The aim here is to find at which strain along [11-20] under uniaxial stress the volume per atom of K2PtC2 (P-3m1) comes to 24.73 Å³, within 0.02 Å³. I answer this with PBE calculations in CP2K. Calculations can be carried out only at the following settings: 0, +1, +2 and +3 %.

I began at 0 % and obtained 24.62 Å³.

It is known that stretching a crystal usually gives it more volume. As my value so far was too low, I moved to +2 %, where the calculation gave 24.87 Å³.

The last two runs, joined by a straight line, point to about +0.9 %. At +1 %, the closest available setting, I obtained 24.74 Å³.

With this value inside the tolerance, I stopped the search after three runs in total.

The table below lists all the runs described above in the order in which I carried them out.

| strain (%) | volume per atom (Å³) |
|---|---|
| 0 | 24.62 |
| 2 | 24.87 |
| 1 | 24.74 |